We want to find the pressure at which ZnSiN2 (R3m) has a minimum direct gap of 1.51 eV, give or take 0.02 eV. The runs use r2SCAN in the unnamed code. Only the following settings are available for runs: 0, 5, 10 and 15 GPa.

To begin, we calculate at 0 GPa. The result is 1.16 eV. With the first run at the end of the range already too low, every remaining candidate lies on one side. The workflow picks 5 GPa and obtains 1.28 eV. A straight line through the last two runs reaches the target at about 14.6 GPa. The nearest available setting is 15 GPa, which gives 1.50 eV. Since the value is within the tolerance, the workflow stops at this point.